This search aimed to find, among 11 crystals of space group Pa-3, one whose density came within 0.30 g/cm³ of 5.15 g/cm³. Each candidate was calculated in turn with SevenNet-l3i5 using SevenNet.

The search made use of the mean atomic mass, known for every candidate, as listed in the following table.

```
candidate  mean atomic mass (u)
NiAs2                      69.5
SnSe2O6                    41.4
PtBi2                     204.3
PdSe2                      88.1
MgN2O6                     16.5
MoP2                       52.6
PtSb2                     146.2
RuSe2                      86.3
PtAs2                     115.0
MgF2                       20.8
ZnN2O6                     21.0
```

Among crystals of space group Pa-3, earlier results had shown that a higher mean atomic mass was mostly accompanied by a higher density. I used this to choose the next candidate.

1. The calculation for ZnN2O6, the first candidate, gave 2.84 g/cm³.
2. The value fell short of the target, and NiAs2, whose mean atomic mass of 69.5 u was higher, was calculated next. It gave 7.14 g/cm³.
3. A straight line through the last two results gave about 47.1 u for the mean atomic mass at the target. The candidate left closest to this was MoP2, at 52.6 u, and it gave 4.96 g/cm³.

With this result the crystal being looked for had been found, after three runs.